Which of 12 crystals of the CsCl type has a density of 7.46 g/cm³, within 0.20 g/cm³? The density is calculated with PBEsol+D4 in the unnamed plane-wave code, one candidate at a time. For guidance, here is the known mean atomic mass of each candidate:

```
candidate  mean atomic mass (u)
SiF                       23.54
PbTe                     167.40
AlRu                      64.03
CsI                      129.91
LaSe                     108.94
TlCl                     119.91
TiAl                      37.42
YCu                       76.23
TiCo                      53.40
HfPd                     142.46
TlBr                     142.14
CaIn                      77.45
```

Earlier work on crystals of the CsCl type links mean atomic mass to density. A higher mean atomic mass mostly comes with a higher density. The choice of candidates follows this.

The first candidate is TiAl. Its density comes out at 4.01 g/cm³.

Below target. We move to a higher mean atomic mass and calculate LaSe, at 108.94 u. This gives 7.60 g/cm³.

The result matches the target within the tolerance. The search ends with this crystal after two runs.